**Strain along [0001] under uniaxial stress as a control on the uniaxial stress of TaVSiC (R3m)**

We sought the strain along [0001] under uniaxial stress at which the uniaxial stress of TaVSiC (R3m) reached 4.333 GPa to within 0.500 GPa, using PET-MAD-S 1.6 calculations in UPET. Runs were possible only at -2, -1, +1 and +2 %.

We started at -2 %, which gave -5.850 GPa. The value was too low. Since more stretching needs more tensile stress, the next run used -1 %, which gave -2.967 GPa. From a straight line through the last two points, the target lay at about +1.5 %. The run at +2 %, the nearest setting, gave 4.365 GPa. That result lay close enough to the target of 4.333 GPa, so no further runs were made.